# Finding the share of Sr replaced by Ba at which SrO2 (Cmcm) has the required gap between filled and empty levels

This section looks for the share of Sr replaced by Ba at which the gap between filled and empty levels of SrO2 (Cmcm) is 4.438 eV, within 0.005 eV. All runs use HSE06 in the unnamed plane-wave code. Calculations can be carried out only at the following settings: 0, 6.25, 12.5 and 25 %.

At 0 %, the first run gives 4.449 eV.
With the first run at the end of the available range and its result too high, all remaining candidates lie on one side. 6.25 % is tried next and gives 4.436 eV.
Here the result falls within the tolerance, which concludes the search.
For exactly 4.438 eV, interpolation between runs gives about 5.29 %.